Search over biaxial strain in the (0001) plane for a chosen minimum direct gap of WSe2 (P6_3/mmc)

This search determined the biaxial strain in the (0001) plane at which the minimum direct gap of WSe2 (P6_3/mmc) equalled 1.842 eV within 0.010 eV, using GLLB-SC in GPAW. The crystal structures had been relaxed beforehand with PBE+D3(BJ). Calculations could be carried out only at -1, -0.5, 0, +0.5 and +1 %.

At −1 %, the starting point, the result was 2.063 eV. At the outermost setting, the first run had returned a value above the target. The search continued on the one remaining side with 0 %, which gave 1.914 eV.

A straight line through the last two runs reached the target at about +0.48 %. The nearest available setting, +0.5 %, gave 1.846 eV. The result lay within the tolerance around the target of 1.842 eV, so no further run was made.